Question: at which pressure does the mean nearest-neighbour distance of GaAuTeS (R3m) reach 2.402 Å, within 0.001 Å? Answered with PBE+D3(BJ) calculations in VASP 6.6.1. Runs are limited to 0, 0.5, 1 and 1.5 GPa.

The first run, at 0 GPa, gives 2.407 Å. The value so far is too high. Since pressure usually brings the atoms closer together, the next setting is 0.5 GPa, which gives 2.402 Å. That lies close enough to the target of 2.402 Å, and the search stops here after two runs.